Identifying a crystal with a specified minimum direct gap among crystals that contain sodium

The aim of this search is to find which of 9 crystals that contain sodium has a minimum direct gap of 1.85 eV, within 0.10 eV. The minimum direct gap is calculated for one candidate at a time with r2SCAN in VASP. The structures used here were relaxed beforehand with PBE. The search can draw on the mean atomic mass, which is known for each candidate and listed below.

```
candidate     structure  mean atomic mass (u)
Na6IClO2         P4/mmm                 33.23
Na2TaSbO6           R-3                 44.47
NaLi2TiCuSe4      P-42m                 51.57
Na2Te              Pnma                 57.86
Na5Br4Cl         I4/mmm                 47.00
Na2MgSn        P6_3/mmc                 47.25
NaSbSeS             R3m                 63.95
NaBiO2             C2/c                 65.99
Na5Au3O4         I4/mmm                 64.15
```

Within crystals that contain sodium, earlier results suggest that the minimum direct gap is mostly smaller where the mean atomic mass is higher. The candidates are chosen with this in mind. The search started from Na2TaSbO6, for which the calculated minimum direct gap is 3.39 eV. The result lies above the target. Accordingly, Na2Te was selected, whose mean atomic mass of 57.86 u is higher. Its calculation yielded 2.29 eV. A linear estimate from the last two results suggests a mean atomic mass of roughly 63.22 u. The closest remaining candidate is NaSbSeS, with 63.95 u, whose calculation yielded 1.38 eV. The search now ends without a result. According to the results so far and the rule that directed the search, a mean atomic mass between 57.86 u and 63.95 u would be needed. None of the candidates not yet tried has a value in that range. The closest result belongs to Na2Te, with 2.29 eV.